Using PBE in VASP 6.6.1, we search for the biaxial strain in the (001) plane at which GaInP2 (P-4m2) has a strain normal to the plane of −0.9 %, to within 0.2 %. Calculations are available only at -2, -1, +1 and +2 %.

The calculation at +2 %, the starting point, gives −1.9 %.
The value so far is too low. Since a crystal that is stretched in a plane usually gets thinner across it, the next run used −1 %, which gave 0.9 %.
Drawing a straight line through the last two results gives about +0.9 % for the target. At +1 %, the nearest setting available, the result is −0.9 %.
This value falls within the tolerance, and no further runs are needed.